The target is a volume per atom of 9.17 Å³ ± 0.08 Å³ for Ga2O3 (C2/m). The pressure is varied and each setting is evaluated with r2SCAN in the unnamed plane-wave code. Calculations are available only at the following settings: 0, 4.5, 15, 22.5 and 30 GPa.

The search starts at 0 GPa, giving 10.50 Å³. It is known that pressure lowers the volume per atom. As the value so far is too high, the search moves to 4.5 GPa, which gives 10.25 Å³.

Taking the last two results as linear gives about 23.9 GPa for the target. The nearest available setting is 22.5 GPa, with 9.13 Å³. With this result inside the tolerance, the search concludes after three runs.